At which biaxial strain in the (100) plane does the band gap of Sn4TeSeS2 (Pm) reach 0.368 eV, give or take 0.010 eV? Calculations with LDA in PySCF can answer that. For the geometry, an earlier relaxation with rev-vdW-DF2 was used. The possible settings are -1, -0.5, 0, +0.5 and +1 %. Runs at other values are not an option.

At 0 %, the first calculation comes out at 0.418 eV. That lies above the target. To see which way to go, a second run is made at +1 %, and it gives 0.518 eV. The linear estimate from the last two runs is about -0.50 %. The nearest setting to that is -0.5 %, and the run there gives 0.367 eV. With this result inside the tolerance, the search is complete after three runs.